The task is to find the biaxial strain in the (0001) plane that brings the mean nearest-neighbour distance of Zn2SeS (P3m1) to 2.396 Å, within 0.001 Å. Each run is a calculation with PBE in GPAW. The choice of setting is limited. A run can be made at -0.8, 0, +0.8 and +1.6 % only.

We begin at −0.8 %. The result is 2.382 Å. The current value is too low. We recall that stretching a crystal usually moves its atoms apart. This points to 0 % as the next setting, and the calculation gives 2.389 Å. The last two runs define a straight line. It meets the target at roughly +0.80 %. The closest setting available is +0.8 %, with a result of 2.396 Å. This is within the tolerance. No further run is needed.